**Matching a target transverse speed of sound within crystals of three elements**

Using PBE in VASP 6.6.1, we calculate the transverse speed of sound of 10 crystals of three elements one by one until one comes within 0.1 km/s of 1.4 km/s.

From previous calculations, we already know the volume per atom of every candidate. They are listed below.

| candidate | structure | volume per atom (Å³) |
|---|---|---|
| Ga3BiP2 | I-4m2 | 24.56 |
| MgCuP | Pnma | 14.98 |
| ZnHg2Te3 | Imm2 | 34.24 |
| RbNbN2 | R-3m | 14.79 |
| HgCdTe2 | P3m1 | 36.62 |
| Na4BrCl3 | I4/mmm | 24.10 |
| KCuO | P4/mmm | 19.83 |
| MgBe3O4 | Cm | 8.28 |
| CsTlI2 | P4/mmm | 44.78 |
| Lu2CdS4 | spinel | 24.51 |

Earlier results for crystals of three elements show that those with a larger volume per atom mostly have a lower transverse speed of sound. We use that to pick the next candidate.

The first candidate is Na4BrCl3, and its transverse speed of sound comes out as 2.4 km/s.

The result is above the target, so we move to a larger volume per atom and try ZnHg2Te3, at 34.24 Å³. It gives 1.5 km/s.

This is close enough to the target of 1.4 km/s, so the search ends with this crystal after two runs.